The volume per atom of SiC (P6_3mc) depends on the biaxial strain in the (0001) plane. Using MEAM in LAMMPS, we search for the setting that brings it to 10.070 Å³, within 0.050 Å³. Only the settings -3, -1.5, 0, +1.5 and +3 % can be used in the calculations.

A first calculation is made at 0 %. The result is 10.351 Å³. It is known that stretching a crystal usually gives it more volume. With the present value too high, the search therefore continues with -1.5 %, and the result is 10.084 Å³. This agrees with the target of 10.070 Å³ within the tolerance, which concludes the search after two runs.